This search looks for the pressure that brings the density of SiPbN2F2 (Cmmm) to 7.13 g/cm³, to within 0.03 g/cm³, using PBEsol in VASP 6.6.1. Runs are available at 0, 2.5, 5 and 7.5 GPa and at no other settings.

Starting at 0 GPa, the calculation returns 7.07 g/cm³.

It is known that pressure raises the density. Since the value found so far is too low, the search shifts accordingly to 2.5 GPa, where the result is 7.20 g/cm³. The search closes without a match. The target of 7.13 g/cm³ lies between the results for 0 GPa and 2.5 GPa, two adjacent settings, but both miss by more than the tolerance allows. Of the pair, 0 GPa comes nearest with 7.07 g/cm³. Interpolating linearly between them puts the target at about 1.2 GPa.